Among 12 crystals of space group Cmmm, one is sought whose density equals 8.402 g/cm³ to within 0.400 g/cm³. Candidates are calculated in turn with PET-OMat-S, using UPET. Each candidate is listed below with its mean atomic mass, a quantity already known:

```
candidate	mean atomic mass (u)
Fe7Pt	73
YScGaN3	41
Co2PdPt	105
AlFe2B2	32
TaVO4	49
Al2CoNi	43
MnCoF4	32
TaNb3W4	149
MoS2O9	25
Mg3FeB8	18
Co2RhRu	80
ZrHfCo4Si4	62
```

Earlier results for crystals of space group Cmmm show that those with a higher mean atomic mass mostly have a higher density. This guides the choice of candidates.

For TaVO4, the first candidate, the calculation yields 7.097 g/cm³.

Since the value is too low, ZrHfCo4Si4 is calculated next, its mean atomic mass (62 u) being higher. The result is 7.623 g/cm³.

On a linear estimate from the two most recent results, the target corresponds to a mean atomic mass near 81 u. The closest remaining candidate is Co2RhRu, at 80 u. Its result is 10.844 g/cm³.

The last two results, joined by a straight line, suggest a mean atomic mass of about 66 u. Among the candidates not yet calculated, Fe7Pt (73 u) is closest. It gives 9.850 g/cm³.

The search ends without a match. From the results so far and the rule that guided the search, the wanted crystal should have a mean atomic mass between 62 u and 73 u. None of the untried candidates falls in that range. The closest result was that of ZrHfCo4Si4, at 7.623 g/cm³.